The task is to find which of 11 point defects in crystals that contain selenium has a change in volume per atom of −4.7 %, within 0.2 %. The change in volume per atom is calculated one candidate at a time with PBE+D3(BJ) in GPAW 26.7.0. From earlier calculations, the distance to the site's neighbours of each candidate is already known:

```
candidate  crystal structure                                                                defect  mean distance to neighbours (Å)
NbWTe2Se2              P-6m2                                            In-doped, cell of 24 atoms                             2.92
In2SeS                 P-6m2                                            Te-doped, cell of 32 atoms                             2.79
WMoSe2S2               P-6m2                    12.5% As, +1.5% biaxial strain in the (0001) plane                             2.54
ZrHfSe4                P-3m1                                            Cl-doped, cell of 36 atoms                             2.69
ZrHfSnSe6               P3m1                                            Bi-doped, cell of 36 atoms                             3.03
W2Mo2Se7S                 Pm                                            As-doped, cell of 24 atoms                             2.52
TaSe2               P6_3/mmc                                             S-doped, cell of 24 atoms                             2.46
Sb2Te2Se                R-3m                                                                 25% I                             3.21
Se                    P3_221                                                               11.1% P                             2.30
HfSe2              CdI2 type  P-doped, −0.75% biaxial strain in the (0001) plane, cell of 27 atoms                             2.54
Mo4Te5Se3                 Pm                                                              12.5% In                             2.90
```

For point defects in crystals that contain selenium, earlier results suggest a trend: the distance to the site's neighbours and the change in volume per atom tend to rise together, so those with a larger distance to the site's neighbours mostly have a larger change in volume per atom. This guides which one to pick. The search begins with Sb2Te2Se with 25% I. Its change in volume per atom is 3.0 %. This is more than the target, which points toward a smaller distance to the site's neighbours. Se with 11.1% P, with 2.30 Å, gives −4.7 %. That is close enough to −4.7 %, so the search stops with this crystal.